Searching crystals of space group Pm for one with the wanted effective hole mass

I looked for one of 11 crystals of space group Pm with an effective hole mass of 0.603 mₑ within 0.060 mₑ, calculating the candidates one by one with PBE in CP2K. The crystal structures themselves come from an earlier relaxation with r2SCAN.

Here are the band gaps of the candidates, as known from previous calculations:

```
candidate       band gap (eV)
Mg3Zn2Cd3S8              1.87
ZrHfSnPb3O9              2.74
Mg3Zn5Se8                1.69
Al7Ga2InSb6As4           0.35
ZrSiGe2O8                1.47
Sn4Te2SeS                0.57
SiGe2SnO8                1.70
Si2Ge3SnN8               2.43
Mg3Zn2Cd3Te8             1.11
YScGaN3                  1.00
La3Y3Ta2O14              3.63
```

Among crystals of space group Pm, a larger band gap usually goes with a larger effective hole mass, at least in earlier results. That steered which candidates I picked.

I started with Si2Ge3SnN8, which came out at 1.719 mₑ. Too high, so I moved to a crystal with a smaller band gap, namely YScGaN3 (1.00 eV), which gave 0.581 mₑ. This crystal fits the target, so no further candidates needed checking.